Among 13 crystals that contain tin, one with a density of 6.835 g/cm³, within 0.200 g/cm³, is sought. Candidates are calculated one at a time with PET-OMat-S in UPET. Known mean atomic mass of the candidates:

```
candidate	mean atomic mass (u)
Sn2PbTe2Se (P3m1)	129.8
Mg2SnO4 (Imma)	33.0
Si3Ge2Sn2C3 (R3m)	50.3
HfTi2SnO8 (P2)	43.4
V4Co4SiSn3 (P-43m)	68.6
Si5Ge4Sn3C4 (Pm)	52.2
Si2Sn (C2/m)	58.3
Ni2Cu3Ag4Sn3 (P3m1)	91.3
NiCuPdSn (Pmm2)	86.8
Co3Cu2AgSn2 (Pmm2)	81.1
Sn4Se7S (R3m)	88.3
Al3Sn (Cmmm)	49.9
Si7Sn (P-4m2)	39.4
```

In earlier results for crystals that contain tin, the density is mostly higher where the mean atomic mass is higher. Candidates are chosen accordingly. For Si2Sn, the first candidate, the density is 3.889 g/cm³. Since the value is too low, the search moves to a higher mean atomic mass: Sn4Se7S (88.3 u), giving 5.361 g/cm³. A straight line through the last two points calls for a mean atomic mass of about 118.3 u. Sn2PbTe2Se, whose mean atomic mass is 129.8 u, comes nearest and gives 6.702 g/cm³. The value falls inside the tolerance, so the search stops with this crystal.